## Density of Mg2ZnCdTe4 (Cm) as a function of biaxial strain in the (001) plane

For Mg2ZnCdTe4 (Cm), we look for the biaxial strain in the (001) plane that gives a density of 4.823 g/cm³ within 0.009 g/cm³. The density is calculated with PBEsol, using VASP. Only the following settings can be used in a run: -1.5, 0, +1.5 and +3 %.

At 0 %, the first run gives 4.751 g/cm³. At this point the result is too low. It is known that stretching a crystal usually lowers its density. Applying this, the next setting is -1.5 %, and the run gives 4.818 g/cm³. This lies within the tolerance around the target, and the search is complete after two runs.